The goal is a crystal with a band gap of 0.84 eV, within 0.07 eV, from among 15 crystals that contain zinc. Each candidate is computed separately using PBEsol in FLEUR MaX-R8.1. The structures used here are those obtained by relaxation with LDA. The table gives the known mean atomic mass for every candidate.

```
candidate       structure  mean atomic mass (u)
La2ZnGaAg4           R-3m                 105.6
LiZnAs       half-Heusler                  49.1
ZnO              wurtzite                  40.7
Li2Zn2AsP           P-4m2                  41.8
MgZnCdHgTe4           I-4                 114.1
ZnAu3                R-3m                 164.1
Zn3CdTe4            P-43m                 102.4
CaZnSeS              P3m1                  54.1
MgZnO2               P3m1                  30.4
ZnHg3Pt3Sn           Pmm2                 171.4
MgZn2S3              P3m1                  41.9
GdZn            CsCl type                 111.3
RbZn2Al2           I4/mmm                  54.0
Zn2TeSe              P3m1                  84.3
ZnCd3TeSe2S            Cm                  90.0
```

Earlier results for crystals that contain zinc show that those with a higher mean atomic mass mostly have a smaller band gap. This guides the choice.

1. ZnAu3 is calculated first and gives a band gap of 0.00 eV.
2. This is too low, so a crystal with a lower mean atomic mass is next: MgZnCdHgTe4, with 114.1 u. It gives 0.82 eV.

This crystal is the one sought, and the search ends.